We have 14 crystals of space group R-3c and want one whose maximum zone-centre phonon frequency without LO shift is 1427.6 cm⁻¹, plus or minus 20.0 cm⁻¹. One candidate at a time, we calculate it with r2SCAN in the unnamed code. So before starting, here is the mean nearest-neighbour distance of each candidate, as found in earlier calculations.

| candidate | mean nearest-neighbour distance (Å) |
|---|---|
| In2O3 | 2.130 |
| ScAlO3 | 1.911 |
| LuScO3 | 2.013 |
| FeBO3 | 1.509 |
| YGaO3 | 2.014 |
| Rh2O3 | 2.035 |
| Sc2O3 | 2.065 |
| YAlO3 | 1.959 |
| TiBiO3 | 2.094 |
| Ti2O3 | 2.013 |
| ScBO3 | 1.528 |
| ZnCO3 | 1.449 |
| LuAlO3 | 1.944 |
| LaAlO3 | 2.027 |

Among crystals of space group R-3c, a larger mean nearest-neighbour distance has mostly gone with a lower maximum zone-centre phonon frequency without LO shift in earlier results, so we can use the mean nearest-neighbour distance as a guide.

1. For the first run we take ScAlO3 and get 771.2 cm⁻¹.
2. The result is below the target, so we pick a crystal with a smaller mean nearest-neighbour distance, namely ZnCO3 at 1.449 Å, and get 1416.8 cm⁻¹.

That is within the tolerance, so this crystal is the one we were looking for, found after two runs.